### Search over share of Ta replaced by Nb for the target lattice parameter c of Ta3CN2 (Amm2)

For Ta3CN2 (Amm2), we vary the share of Ta replaced by Nb and calculate the lattice parameter c with PBE in CP2K 2026.2 until it meets 5.235 Å, within 0.003 Å. Our setup supports runs at 0, 33.3, 66.7 and 100 % only.

Starting at 100 %, the calculation gives 5.250 Å. Because the first run already sits at an extreme setting and its value is too high, the search can only move in one direction. The next run takes 33.3 % and yields 5.215 Å. The last two runs, joined by a straight line, point to roughly 71 %. At 66.7 %, the nearest available setting, the result is 5.234 Å. This lies within the tolerance of the target, so the search ends here.